The aim was to find the pressure that brings the density of Fe2Si (P6_3/mmc) to 7.10 g/cm³, within 0.01 g/cm³. I calculated it with PBEsol in GPAW 26.7.0. The answer has to come from runs at 0, 1.5, 3 and 6 GPa, as I cannot run at any other setting.

At 6 GPa, the first run gives 7.24 g/cm³. So far the value is too high. Since pressure raises the density, I moved to 3 GPa, which gives 7.14 g/cm³. A straight line through the two latest runs points to about 1.8 GPa. The nearest available setting is 1.5 GPa, where I obtained 7.10 g/cm³. I accepted this value, since it lies within the tolerance, and made no further runs.

The table below records every run, in the order in which I performed them.

| pressure (GPa) | density (g/cm³) |
|---|---|
| 6 | 7.24 |
| 3 | 7.14 |
| 1.5 | 7.10 |